**Screening crystals that contain tin for a chosen minimum direct gap**

Here 8 crystals that contain tin are screened for a minimum direct gap of 1.63 eV, with a tolerance of 0.04 eV, by calculating one candidate after the other with PBE in VASP. Before these calculations, all structures had been relaxed with rVV10.

Each candidate comes with a known mean atomic mass, listed here.

| candidate | structure | mean atomic mass (u) |
|---|---|---|
| SnSO4 | Pnma | 35.8 |
| GeSnTe2 | Pmn2_1 | 111.6 |
| GeSnSe2 | Pmn2_1 | 87.3 |
| GeSn3O4 | Cm | 61.6 |
| GeSnSe2 | Pmc2_1 | 87.3 |
| Ge2Sn2TeSe2S | Pm | 87.5 |
| Sn4TeSeS2 | Pm | 93.2 |
| GeSnS2 | Pmn2_1 | 63.9 |

Since earlier results for crystals that contain tin show that a higher mean atomic mass mostly comes with a smaller minimum direct gap, that relation is used to decide which candidate to try. Ge2Sn2TeSe2S was calculated first and gives a minimum direct gap of 0.73 eV. The value falls short, so the next choice is GeSnS2, whose mean atomic mass of 63.9 u is lower. Its result is 1.21 eV. From a straight line through the last two points, the target should lie at a mean atomic mass of around 43.2 u. SnSO4, at 35.8 u, is the closest of those left and gives 3.92 eV. A straight line through the last two results puts the target at a mean atomic mass of about 59.5 u. Of the remaining candidates, GeSn3O4 comes closest at 61.6 u, and it gives 1.65 eV. This crystal fits the requirement, so no further candidates need to be checked.